Calculations with PBE, performed in Quantum ESPRESSO 7.5, are used to determine the biaxial strain in the (001) plane at which the maximum zone-centre phonon frequency without LO shift of SiO2 (rutile) equals 935.37 cm⁻¹ to within 2.00 cm⁻¹. Within this study, a crystal can be evaluated at -1.5, -1, -0.5 and 0 % only.

At 0 %, the initial calculation yields 905.08 cm⁻¹. The first run used the extreme setting, and the value it gave is too low. Only settings on one side of the range remain, so −1 % is tried next. It gives 924.74 cm⁻¹. Drawing a straight line through the two most recent points, one expects the target at roughly −1.54 %. The run at −1.5 %, the nearest available setting, gives 935.26 cm⁻¹. The target of 935.37 cm⁻¹ is thereby met within the tolerance, and the search stops here.